The target is a band gap of 0.89 eV, with a tolerance of 0.05 eV, among 14 crystals of space group Cm. Each candidate is calculated in turn with PBEsol in FLEUR. All structures were first relaxed with PBE, and these relaxed structures were used here. Below, each candidate is shown with its mean atomic mass, which is available in advance.

| candidate | mean atomic mass (u) |
|---|---|
| Sc2Ge2Te5 | 97 |
| Zr4HfTaNbN7 | 65 |
| MgZnCd2Te4 | 103 |
| Y2ScInN4 | 49 |
| Y4ScInN6 | 50 |
| MgSn5O6 | 59 |
| CdHg3Te2SeS | 135 |
| Bi2CS | 116 |
| Pt2Sn2SeS7 | 78 |
| Ni3Sn3Bi | 106 |
| BaSrHfTiO6 | 55 |
| Ga5InN6 | 46 |
| AlInSbP | 74 |
| MgCdTe2 | 98 |

Guided by earlier results for crystals of space group Cm, the search assumes that a higher mean atomic mass mostly means a smaller band gap.

The first candidate is Ga5InN6, and its band gap comes out as 1.05 eV. That is too high, so a crystal with a higher mean atomic mass comes next: Y4ScInN6, with 50 u. It gives 0.60 eV. Since the value is below the target, a candidate with a lower mean atomic mass is chosen: Y2ScInN4, at 49 u. Its result is 0.92 eV. That makes it the crystal sought, and the search stops after three runs.